Here we're looking for the strain along [001] under uniaxial stress that gives SiGe2 (Pmn2_1) a volume per atom of 21.277 Å³, within 0.020 Å³. The calculations are done with LDA in VASP. We can only run it at -4.5, -3, -1.5 and 0 %, so those are the settings to pick from.

Our first run is at −3 %, and it comes out at 21.034 Å³.
So far the result is too low. The physics helps here: stretching a crystal usually gives it more volume. Following that, we pick −1.5 %, which comes out at 21.150 Å³.
A straight line through the last two runs hits the target at about +0.1 %. The nearest setting we can use is 0 %, which gives 21.286 Å³.
This result meets the target within the tolerance, and with three runs made, we're finished.

Here is the whole sequence of runs, first to last.

```
strain (%)  volume per atom (Å³)
−3                        21.034
−1.5                      21.150
0                         21.286
```